This entry records a search for the biaxial strain in the (001) plane at which Sc2SiGe (Amm2) has a Fermi velocity of 4.76 ×10⁵ m/s, to within 0.01 ×10⁵ m/s. All runs use r2SCAN in VASP. The structures used here are those obtained from a relaxation with PBEsol. The accessible settings are limited to -0.5, 0, +0.5 and +1 %, and the answer is therefore confined to these values.

Starting at 0 %, the calculation yielded 4.85 ×10⁵ m/s.

The value exceeds the target, and one run alone does not indicate the direction. A second run at -0.5 % gave 4.87 ×10⁵ m/s.

The direction taken was wrong. The next calculation, at +0.5 % on the other side, gave 4.81 ×10⁵ m/s.

According to a linear estimate based on the last two runs, the target lies at about +1.33 %. The nearest possible setting is +1 %, and it gave 4.76 ×10⁵ m/s.

The result agrees with the target of 4.76 ×10⁵ m/s within the tolerance, so no further runs are needed. The search took four runs.